# Locating the strain along [111] under uniaxial stress at which CrN (rock salt) reaches a target volume per atom

The question here is at which strain along [111] under uniaxial stress the volume per atom of CrN (rock salt) reaches 8.881 Å³, within 0.009 Å³. We answer it with PBE calculations in VASP. Only the settings -3, -2, -1 and 0 % can be computed, and the search is restricted to these values.

The search begins at -3 %, with a result of 8.807 Å³. The result so far is too low, and stretching a crystal usually gives it more volume. On that basis the search continues with -2 %, which returns 8.860 Å³. The result moved toward the target without reaching it. Going further, to 0 %, gives 8.942 Å³. The target is now bracketed by -2 % and 0 %. A run at -1 %, in between, gives 8.904 Å³. The search ends without a match. The target of 8.881 Å³ falls between the results for -2 % and -1 %, which are neighbours among the available settings, yet both miss it by more than the tolerance. Of the two, -2 % comes closest at 8.860 Å³. Interpolating linearly, the target would be reached at about -1.5 %.